This part asks at which biaxial strain in the (100) plane the in-plane stress of RuO4 (C2/c) comes to 0.25 GPa, with a tolerance of 0.05 GPa. To answer this, calculations were run with r2SCAN+D3(BJ) in VASP. It should be kept in mind that runs are possible only at -1.5, -0.75, +0.75 and +1.5 %.

A first run is made at −1.5 %, and it gives −0.58 GPa.

The current result is too low. From physics it is known that more stretching needs more tensile stress. Following this, the next run used +0.75 % and gave 0.23 GPa. This result is close enough to the target of 0.25 GPa, and the search stops after two runs.